Which of 13 crystals that contain tin had a minimum direct gap of 1.78 eV, within 0.10 eV? To find out, we calculated the minimum direct gap of one candidate at a time, using optB88-vdW in CP2K. The volume per atom of each candidate was already known from earlier calculations. We listed these values in the table below.

| candidate | structure | volume per atom (Å³) |
|---|---|---|
| MgSnO3 | cubic perovskite | 13.121 |
| Ba2SnO4 | I4/mmm | 17.243 |
| GeSnO2 | P4mm | 17.387 |
| SnPSe3 | C2/m | 29.453 |
| KLiSn4Br10 | I422 | 31.196 |
| Na2SnPbI6 | P4/m | 46.303 |
| Si3Sn2C5 | P3m1 | 12.849 |
| SnS | Pnma | 26.676 |
| Sn4PbTe5 | I4/mmm | 34.839 |
| Si2SnO6 | C222 | 16.184 |
| SnO2 | Fd-3m | 29.488 |
| SnSeS | P-3m1 | 25.442 |
| SnSiO4 | Cc | 16.109 |

Among crystals that contain tin, a larger volume per atom had mostly gone together with a smaller minimum direct gap in earlier results. This pattern helped us decide which candidate to try.

The search started with SnSeS. The calculation gave 0.67 eV.

The result was below the target. We therefore picked MgSnO3, with a smaller volume per atom of 13.121 Å³, and got 1.75 eV.

This was the crystal we had been looking for, so the search stopped here.